The search covers 16 crystals that contain gallium. Goal: a band gap of 4.0 eV, within 0.2 eV. Each candidate is run separately with PBE+D3(BJ) in CP2K 2026.2. All crystals were relaxed with PBEsol first.

For all candidates, the mean atomic mass is available beforehand:

| candidate | mean atomic mass (u) |
|---|---|
| Al2Ga3SbAs4 (R3m) | 68 |
| AlGa4SbAs4 (Cm) | 73 |
| AlGa3In2N6 (P31m) | 46 |
| Ga3AlAs4 (Pm) | 67 |
| AlGa2As3 (Imm2) | 65 |
| AlGaO3 (R3c) | 29 |
| Ga3In2As4P (I-4m2) | 77 |
| AlGa4SbAsP3 (Cm) | 60 |
| Al2GaB3N6 (Cm) | 20 |
| GaSbPN (Pm) | 59 |
| GaAsO4 (P3_121) | 35 |
| Ga4SbAs2P (P-42m) | 73 |
| GaIn3N4 (P3m1) | 59 |
| GaIn3Sb4 (P3m1) | 113 |
| Al2GaSb2As (Imm2) | 74 |
| GaB3P4 (P-43m) | 28 |

Among crystals that contain gallium, those with a higher mean atomic mass mostly have a smaller band gap, according to earlier results. The choice follows that.

1. First up: AlGa4SbAsP3. Result: 0.8 eV.
2. Below target, so Al2GaB3N6 is chosen for its lower mean atomic mass of 20 u. It yields 4.2 eV.

The search ends here, after two runs. This crystal is the one sought.